The aim is to find, among 11 films with (110) faces, one whose electron affinity comes to 3.77 eV, within 0.08 eV. I ran LAK in VASP for one candidate at a time. Before these calculations, the crystal structures were relaxed with PBE. Earlier calculations give the band gap for all candidates. I list them below.

| candidate | crystal structure | film | band gap (eV) |
|---|---|---|---|
| NbNO(110) | I4_1md | 5.6 Å | 2.289 |
| HgTe(110) | zinc blende | 14.1 Å | 0.415 |
| HfSiTe4(110) | Cmc2_1 | 11.4 Å | 0.672 |
| TaAlO4(110) | C2/m | 3.6 Å | 4.727 |
| GaP(110) | zinc blende | 11.7 Å | 1.767 |
| Y2Si2SeO6(110) | – | 11 Å, Se at the surface | 4.365 |
| MgO(110) | rock salt | 13.5 Å | 2.516 |
| InP(110) | zinc blende | 10.5 Å | 1.672 |
| CdTe(110) | zinc blende | 9.4 Å | 1.816 |
| PbS(110) | rock salt | 10.6 Å | 0.429 |
| NaCl(110) | – | 8 Å, Na at the surface | 5.060 |

Among films with (110) faces, the earlier calculations mostly pair a larger band gap with a smaller electron affinity. I applied this rule only to films with (110) faces when choosing the next candidate.

I started with MgO(110), whose electron affinity came out as 2.44 eV. The result was below the target, so the next run was HgTe(110), with its smaller band gap of 0.415 eV. It gave 4.61 eV. From a linear estimate through the last two results, the target lies near a band gap of 1.228 eV. The closest remaining candidate is InP(110), at 1.672 eV. It gave 3.92 eV. Following a straight line through the last two results leads to a band gap of about 1.945 eV. I ran CdTe(110), the nearest remaining candidate at 1.816 eV, and obtained 3.73 eV. This crystal is the one I was looking for, so the search ends here.